At what thickness of a film with (0001) faces does Mg3Au (P6_3/mmc) have a mean nearest-neighbour distance of 2.786 Å, within 0.002 Å? MACE-MPA-0 runs in MACE are used to find out. The available settings are 4.3, 8.5, 12.8 and 17.1 Å, and nothing in between can be run.

Starting at 17.1 Å yields 2.764 Å. Already at an end of the range, the first run gave a value that is too low. That leaves settings on one side only. Next is 12.8 Å, which gives 2.769 Å. Right direction, too short a step. Moving on to 8.5 Å gives 2.785 Å. Close enough to 2.786 Å. The search stops after three runs.